At what biaxial strain in the (0001) plane does the mean nearest-neighbour distance of Ga7P5N2 (R3m) reach 2.1910 Å, within 0.0007 Å? Calculations with LDA in SIESTA 5.4.2 are used to answer this. Calculations are available at the following settings only: 0, +0.5, +1 and +1.5 %.

At +0.5 %, the starting point, the result is 2.1823 Å. The value so far is too low. Since stretching a crystal usually moves its atoms apart, the next setting is +1.5 %, which gives 2.1912 Å.

The result meets the target within the tolerance, and the search stops here, after two runs. Interpolated between the calculated points, a value of exactly 2.1910 Å lies at about +1.478 %.